### The Fermi velocity of crystals of space group Amm2 and how to select by it

We want to find, among 12 crystals of space group Amm2, a crystal with a Fermi velocity of 3.05 ×10⁵ m/s, allowing 0.10 ×10⁵ m/s either way. The Fermi velocity is calculated one candidate after another with PBE in Quantum ESPRESSO. The mean nearest-neighbour distance of every candidate is already known from earlier calculations, and the values are collected in the following table.

```
candidate	mean nearest-neighbour distance (Å)
Ba2InBi	3.429
VSi	2.531
Ca2ZnPt	2.819
YCoC2	1.833
La2CdSi	2.988
La2CdSn	3.173
La2CdPb	3.226
La2CdGe	3.030
TiNbB2	2.113
CrWB2	2.034
Ti3Nb	2.828
TiCrH	1.847
```

Earlier results for crystals of space group Amm2 show that mean nearest-neighbour distance and Fermi velocity mostly move in opposite directions, so that a larger mean nearest-neighbour distance tends to go with a smaller value of Fermi velocity. We use this to guide the choice among the candidates. The first candidate is TiNbB2, and its Fermi velocity comes out as 4.32 ×10⁵ m/s. Since the result is too high, we choose Ca2ZnPt, whose mean nearest-neighbour distance of 2.819 Å is larger. The calculation gives 4.84 ×10⁵ m/s. This time the rule of thumb fails: Ca2ZnPt lies further from the target than before, so the mean nearest-neighbour distance cannot be all that counts. The search continues. We are above the target and therefore move to a larger mean nearest-neighbour distance. For Ba2InBi, at 3.429 Å, we find 3.08 ×10⁵ m/s. This is the crystal we were looking for, and it took three runs to find it.